Among 15 crystals of space group P3m1 that contain phosphorus, we look for a bulk modulus of 56.6 GPa, allowing a tolerance of 3.0 GPa. The bulk modulus is computed with PBE in GPAW 26.7.0, one candidate at a time.

The volume per atom of each candidate is known from earlier calculations and is listed in the following table.

```
candidate  volume per atom (Å³)
K2Pb2SbP                   35.8
AlIn2As2P                  26.4
GaB2P3                     14.7
AlInSbP                    27.8
Ga3As2P                    23.0
Li3LaAsP                   18.7
Al2SbP                     25.2
Al3SbAsP                   24.7
In3As2P                    28.3
K2Sn2SbP                   33.9
Al3BiSbP                   27.7
Al3AsP2                    21.8
In3SbAsP                   30.5
Ga2BP3                     18.1
Li3LaBiP                   21.2
```

Earlier results for crystals of space group P3m1 that contain phosphorus show that those with a larger volume per atom mostly have a lower bulk modulus. This tendency guides the choice among the candidates. The first candidate is Ga3As2P, with a bulk modulus of 67.6 GPa. With the result above the target, we continue with AlIn2As2P, whose volume per atom is larger at 26.4 Å³. It gives 58.6 GPa. With this result, the crystal sought has been found, after two runs in total.